**Adjustment of strain along [100] under uniaxial stress to reach a prescribed effective hole mass for TiO2 (Pbca)**

Sought is the strain along [100] under uniaxial stress at which TiO2 (Pbca) has an effective hole mass of 1.52 mₑ, within 0.01 mₑ. Calculations with PBEsol in Quantum ESPRESSO 7.5 are used. The settings available for runs are limited to -0.75, 0, +0.75 and +1.5 %.

The calculation at 0 % yields 1.46 mₑ.
Too low. A second run at +0.75 % is needed to establish the direction and gives 1.49 mₑ.
A straight line through the last two runs reaches the target at about +1.50 %. The nearest available setting is +1.5 %, which gives 1.52 mₑ.
This result lies within the tolerance of the target value, so no further runs were made.

The table below gives every run described above, in the sequence in which the runs were carried out.

| strain (%) | hole mass (mₑ) |
|---|---|
| 0 | 1.46 |
| 0.75 | 1.49 |
| 1.5 | 1.52 |